Which of these 14 crystals of space group Fm-3m has a formation energy of -0.938 eV/atom, within 0.100 eV/atom? I calculated the formation energy one candidate at a time with PBEsol in VASP 6.6.1.

For reference, the mean atomic mass of each candidate, known beforehand:

```
candidate,mean atomic mass (u)
Ca2MgSO6,23.3
La2TiFeSe6,85.5
Cs2InCoF6,55.4
Sr2VSbO6,44.4
NaPF6,21.0
ScPb2BiS6,86.1
Cs2CoAgF6,54.7
Ba2HfTiSe6,97.5
MgAg6Cl8,63.7
Ba2TiReO6,60.5
Rb2PtI6,125.3
Sr2NiMoSe6,80.4
K2PtI6,115.0
FeCoNi6,58.4
```

For crystals of space group Fm-3m, previous results show the formation energy is mostly higher where the mean atomic mass is higher. We use this to pick the next candidate. First candidate: Sr2VSbO6. Its formation energy comes out at -2.428 eV/atom. That's too low, so next is a crystal with a higher mean atomic mass: Ba2HfTiSe6, at 97.5 u. It gives -1.506 eV/atom. Too low. Going to a higher mean atomic mass, I picked K2PtI6 (115.0 u), which gives -0.950 eV/atom. Done. K2PtI6 comes out at -0.950 eV/atom, within range of -0.938 eV/atom. That took three runs.